The task is to find the share of S replaced by Te at which ZrS3 (P2_1/m) has a volume per atom of 20.59 Å³. A deviation of 0.40 Å³ is allowed. Each run uses rev-vdW-DF2 in VASP 6.6.1. The runs are limited to 0, 33.3, 66.7, 83.3 and 100 %.

A first run at 83.3 % gives 28.05 Å³. Too high so far. A single run cannot show the direction. We therefore try 66.7 %, which gives 25.66 Å³. By a straight line through the last two points, the target lies at about 31 %. We run at 33.3 %, the nearest setting. This gives 23.40 Å³. The direction was right, but the step was too small. The next run is at 0 %. The result is 20.71 Å³. The tolerance is met. The search took four runs in total.